Search for a specified mean nearest-neighbour distance among crystals that contain platinum

Among 12 crystals that contain platinum, a crystal with a mean nearest-neighbour distance of 2.613 Å within 0.009 Å is sought. The mean nearest-neighbour distance is obtained for one candidate after another from SG4 calculations in VASP. The mean atomic mass of each candidate is already known and is listed below.

```
candidate      structure  mean atomic mass (u)
Nb3Pt4            I4/mmm                151.29
Ti2Al2Cu2PtRh      P-4m2                 71.85
Al3NiCuPt           Amm2                 66.38
Al6Pt5Ru            C2/m                103.20
Al5Pt             I4/mcm                 55.00
PtTe2          CdI2 type                150.09
Al2PtRu           P4/mmm                 87.53
CoPtO2              R-3m                 71.50
Ti2Al2Cu2PdPt      P-4m2                 72.29
AlPt              P4/mmm                111.03
PtSnTe4             P2/m                137.36
HfAu7Pt             Imm2                194.71
```

Earlier results for crystals that contain platinum show that those with a higher mean atomic mass mostly have a larger mean nearest-neighbour distance. This guides the choice of the next candidate. The first candidate is HfAu7Pt, whose mean nearest-neighbour distance comes out as 2.793 Å. The result lies above the target, so PtTe2 is taken next because of its lower mean atomic mass of 150.09 u. It gives 2.689 Å. Drawing a straight line through the two most recent results gives a mean atomic mass of roughly 117.48 u. Among those left, AlPt (111.03 u) is nearest and yields 2.648 Å. A straight line through the last two results puts the target at a mean atomic mass of about 77.69 u. Of the remaining candidates, Ti2Al2Cu2PdPt comes nearest (72.29 u), and it gives 2.630 Å. To lower the result, the next crystal has a lower mean atomic mass: CoPtO2, at 71.50 u. Its calculation gives 1.912 Å. To raise the result, the next crystal has a higher mean atomic mass: Ti2Al2Cu2PtRh, at 71.85 u. Its calculation gives 2.616 Å. The crystal sought has thus been found after six runs.